Finding the biaxial strain in the (0001) plane that gives ScAlN2 (P3m1) its target minimum optical phonon frequency

This search fixes the biaxial strain in the (0001) plane for which ScAlN2 (P3m1) reaches a minimum optical phonon frequency of 207.1 cm⁻¹, give or take 1.0 cm⁻¹. Calculations: PBEsol, VASP 6.6.1. The only settings we can calculate are 0, +0.8, +1.6 and +2.4 %.

At +1.6 % the calculation returns 223.7 cm⁻¹. Above target, direction unknown. Second run at +0.8 %: 215.1 cm⁻¹. A straight line through the last two runs reaches the target at about +0.06 %. The nearest available setting is 0 %, and it gives 207.1 cm⁻¹. The value is close enough to 207.1 cm⁻¹, so the search closes after three runs.